At which biaxial strain in the (0001) plane does the longitudinal speed of sound of InAlN2 (R-3m) come to 7.66 km/s, within 0.03 km/s? This is determined below with PBEsol in Quantum ESPRESSO. The settings considered here are restricted to -1, 0, +1 and +2 %.

The search is begun at +2 %, where 7.24 km/s is found. The first calculation used the setting at one end of the range and gave a value below the target. The search was accordingly restricted to the remaining side, where 0 % yielded 7.65 km/s. This lies within the tolerance, and the search was concluded after two runs.